Goal: find the pressure at which the volume per atom of AgCl (rock salt) reaches 20.957 Å³, within 0.100 Å³. Calculations with r2SCAN in VASP answer this. We can run at 0, 2, 4 and 6 GPa, nothing in between.

First run at 0 GPa gives 21.267 Å³.

Current result too high, and pressure lowers the volume per atom, so the search moves to 2 GPa. Result: 20.521 Å³.

Search ends without a match. 20.957 Å³ lies between the results of the neighbours 0 GPa and 2 GPa, yet both miss the tolerance. 0 GPa comes closest at 21.267 Å³, and linear interpolation puts the target near 0.8 GPa.